The task is to find, among 8 crystals that contain iron, a crystal with a volume per atom of 8.25 Å³ within 0.10 Å³. We calculate one candidate after another with LDA, using Quantum ESPRESSO 7.5.

The following table gives the mean atomic mass for each candidate, which is known before the search.

```
candidate  structure  mean atomic mass (u)
Fe2CoNiB2       Fmm2                 41.82
Ga2Fe4Co        R-3m                 60.25
La2TiFeS6      Fm-3m                 57.39
GaFe2As         P2_1                 64.08
Sr2HfFeO6      Fm-3m                 50.56
Fe7Pt          Im-3m                 73.25
CrCdFeCo       F-43m                 69.80
Ca2FeCoO6      Fm-3m                 29.09
```

Among crystals that contain iron, a higher mean atomic mass mostly goes with a larger volume per atom, according to earlier results. This guides which candidate I pick next. The search opens with CrCdFeCo, which gives 13.03 Å³. To bring the result down, we look for a crystal with a lower mean atomic mass. Fe2CoNiB2, at 41.82 u, gives 8.23 Å³. The search stops here, after two runs, because this crystal meets the target closely enough.